### Which share of Al replaced by In gives AlSiCN (P3m1) the Young's modulus we want?

At which share of Al replaced by In does the Young's modulus of AlSiCN (P3m1) reach 301 GPa, within 6 GPa? We answer this with r2SCAN calculations in VASP 6.6.1. In this exercise, calculations are limited to 0, 33.3, 66.7 and 100 %.

Our first run is at 100 %. The result is 263 GPa. Our first run sat at the end of the range of settings, and its value came out too low. Only settings on one side remain, so we try 66.7 % next, which gives 300 GPa. This is within the tolerance, so the search ends here.